Our question: at what biaxial strain in the (010) plane does the volume per atom of TiVSiGe (Pm) reach 13.79 Å³, within 0.02 Å³? We answer it with LDA calculations in CP2K. Our choice is limited to -1.6, -0.8, 0, +0.8 and +1.6 %. Any other setting is outside what we can compute.

We start at −0.8 %. The result is 13.69 Å³. Physics tells us that stretching a crystal usually gives it more volume. The value is too low, so we step to +0.8 %. The result is 13.89 Å³. A linear estimate from the last two runs puts the target near 0.00 %. We take the closest setting we have, 0 %. The result is 13.78 Å³. This is within the tolerance, and the search ends. In total we made three runs.